Matching a prescribed maximum gap near the Fermi level within a set of mercury-doped crystals that contain sulfur

Among 8 mercury-doped crystals that contain sulfur, the aim is to find one with a maximum gap near the Fermi level of 2.416 eV, within 0.090 eV, calculating one candidate at a time with r2SCAN+rVV10 in the unnamed code.

Listed in the following table is the distance to the site's neighbours of each candidate, as obtained in earlier calculations.

```
candidate  crystal structure                      defect  mean distance to neighbours (Å)
Cu2AgPS4               I-42m  Hg-doped, cell of 32 atoms                           2.6441
SrAlGaS4              P4/nbm  Hg-doped, cell of 28 atoms                           2.4997
GaCdSbS                  R3m  Hg-doped, cell of 28 atoms                           2.6877
Zn4SeS3                  R3m  Hg-doped, cell of 32 atoms                           2.5108
InS                     Pnnm  Hg-doped, cell of 32 atoms                           2.6980
GeSb4Te6S              P-3m1  Hg-doped, cell of 48 atoms                           3.0839
Mg2ZnSe2S             Cmc2_1  Hg-doped, cell of 48 atoms                           2.5927
ZnS                   P6_3mc  Hg-doped, cell of 32 atoms                           2.4989
```

As earlier results for mercury-doped crystals that contain sulfur show, those with a larger distance to the site's neighbours tend to have a smaller maximum gap near the Fermi level, which serves as a guide in choosing candidates.

1. The first candidate is Hg-doped GaCdSbS, with a maximum gap near the Fermi level of 0.203 eV.
2. Since the value is too low, a crystal with a smaller distance to the site's neighbours is chosen next. This is Hg-doped ZnS, with 2.4989 Å, and it gives 2.362 eV.

The tolerance is satisfied, which identifies this crystal as the one the search was looking for.